**FePtGe2 (P2_1): setting the density by biaxial strain in the (001) plane**

The goal is the biaxial strain in the (001) plane at which FePtGe2 (P2_1) has a density of 11.069 g/cm³, to within 0.010 g/cm³. Runs use PBE in VASP. Settings available for runs: -2.4, -1.2, 0, +1.2 and +2.4 %. Intermediate values are not covered.

Starting at -1.2 %, the result is 11.026 g/cm³.

So far the result is too low. It is known that stretching a crystal usually lowers its density, so -2.4 % is the next setting to try. It gives 11.073 g/cm³.

The result lies within the tolerance, and the search ends after two runs.